For HfTiC2 (Pmmn), we look for the biaxial strain in the (010) plane that gives a volume per atom of 11.433 Å³ within 0.020 Å³. Each run is a calculation with SevenNet-l3i5 in SevenNet. Calculations can be carried out only at the following settings: 0, +0.75, +1.5 and +2.25 %.

Starting at +1.5 %, the value comes out as 11.725 Å³. Because the current value is too high and stretching a crystal usually gives it more volume, the setting is moved accordingly. The run at +0.75 % gives 11.585 Å³. A straight line through the last two runs reaches the target at about −0.06 %. The nearest available setting is 0 %, which gives 11.447 Å³. This agrees with the target of 11.433 Å³ within the tolerance, which concludes the search after three runs.

A complete list of the runs, given in the order in which they were performed, appears in the table below.

```
strain (%)	volume per atom (Å³)
1.5	11.725
0.75	11.585
0	11.447
```